I wanted to find the biaxial strain in the (0001) plane at which Ba3BPO3 (P6_3/mmc) had a volume per atom of 21.526 Å³, to within 0.050 Å³, and ran PBEsol calculations in VASP to find it. Runs were possible at -1, 0, +1 and +2 % and at no other settings.

I started at 0 %, which gave 21.613 Å³. With the result too high, I used the fact that stretching a crystal usually gives it more volume to pick the side of the next step. −1 % gave 21.374 Å³. Neither −1 % nor 0 % gave a result within the tolerance, although these two neighbouring settings straddled 21.526 Å³. Interpolating linearly between them gave about −0.4 %. Of the two, 0 % came closest with 21.613 Å³.